Which strain along [110] under uniaxial stress brings the uniaxial stress of Nb3Pt (Pm-3n) to a set value?

You vary the strain along [110] under uniaxial stress for Nb3Pt (Pm-3n) until its uniaxial stress comes to -1.972 GPa within 0.400 GPa. The calculations run in VASP 6.6.1 with PBEsol. Only the settings -2, -1, +1 and +2 % are available for runs.

At +1 %, the first calculation yields 2.080 GPa. The current value is too high. From physics we know that more stretching needs more tensile stress, so -1 % is the sensible next choice. It yields -2.150 GPa. With this result the search is complete.